## A crystal with a set volume per atom, sought among crystals that contain magnesium

Among 8 crystals that contain magnesium, we seek one with a volume per atom of 21.5 Å³ (within 0.4 Å³). Candidates are calculated singly, with PBE in Quantum ESPRESSO, until one meets this.

The table below gives the mean atomic mass of each candidate, which is known in advance.

```
candidate,structure,mean atomic mass (u)
Li2MgIn,Heusler,38.3
Mg2Zn3Hg3S8,P3m1,68.9
MgCd2Te2S,Imm2,89.4
KMgH3,cubic perovskite,13.3
MgGeN2,Pna2_1,31.2
Mg4SiSnO8,F-43m,26.6
MgVPI,P4/mmm,58.3
MgSn4O5,R3m,57.9
```

Among crystals that contain magnesium, a higher mean atomic mass has mostly gone together with a larger volume per atom in earlier results, and this is used to choose among the candidates.

First, MgSn4O5 is calculated, giving 19.5 Å³.

Since the value falls short of the target, the next candidate should have a higher mean atomic mass. This is MgVPI, at 58.3 u, which yields 21.5 Å³.

That matches the target, 21.5 Å³, and the search ends here.